### Which biaxial strain in the (001) plane gives YGaN2 (P-4m2) the mean nearest-neighbour distance we want?

The task is to find the biaxial strain in the (001) plane at which YGaN2 (P-4m2) has a mean nearest-neighbour distance of 2.078 Å, within 0.001 Å, using PBE calculations in VASP. Here the choice is restricted: a run can be set up at -3, -2, -1 and 0 %, but nowhere else.

To begin with, a calculation at 0 % yields 2.091 Å. It is well established that stretching a crystal usually moves its atoms apart. Given that the current value is too high, −1 % is the natural next choice, and it yields 2.084 Å. By a linear estimate from the last two runs, the target lies near −1.9 %. The run at −2 %, the nearest setting available, gives 2.078 Å. With that, the target of 2.078 Å is met within the tolerance after three runs.